Value of pressure giving a required lattice parameter b for MnCuO2 (P-1)

At which pressure does the lattice parameter b of MnCuO2 (P-1) reach 3.16 Å, within 0.01 Å? Calculations with CHGNet 0.3.0 in the chgnet package answer this. The settings open to calculation are 0, 1.5, 3 and 4.5 GPa, and no others.

First run at 0 GPa: 3.22 Å. The value so far is too high. Since pressure usually shortens the lattice parameters, the next run uses 3 GPa, which gives 3.16 Å. This is within the tolerance. The search is complete after two runs.